Which biaxial strain in the (0001) plane gives MgSiN2 (P3m1) a mean nearest-neighbour distance of 1.800 Å, within 0.001 Å? Runs with PBE in VASP 6.6.1 settle the question. Calculations are available only at the following settings: 0, +0.5, +1 and +1.5 %.

At 0 %, the first run yields 1.793 Å. The result is too low, and because stretching a crystal usually moves its atoms apart, the next setting is +0.5 %. It yields 1.797 Å. A linear estimate from the last two runs points to about +0.88 %. The closest setting available is +1 %, which gives 1.800 Å. With this value inside the tolerance, the search is complete after three runs.